The objective was a Young's modulus of 57.37 GPa (tolerance 4.00 GPa) for Li2SnO3 (Cmc2_1), adjusted through the share of O replaced by S. Runs were done in MACE with MACE-MPA-0+D3(BJ). Runs were possible only at 16.7, 66.7, 83.3 and 100 %.

The starting point was 83.3 %. The result was 43.47 GPa. The first value was below the target. A probe at 100 % was made next and yielded 40.69 GPa.

The value moved away from the target, so the direction was reversed. At 16.7 % the result was 64.37 GPa. The runs at 16.7 % and 83.3 % fell on either side of the target. The intermediate setting 66.7 % gave 45.72 GPa. The search ended without a match. 16.7 % and 66.7 % were adjacent settings whose results bracketed 57.37 GPa, yet both fell outside the tolerance. 16.7 % came closest at 64.37 GPa, and a straight line between the two results reached the target at roughly 35 %.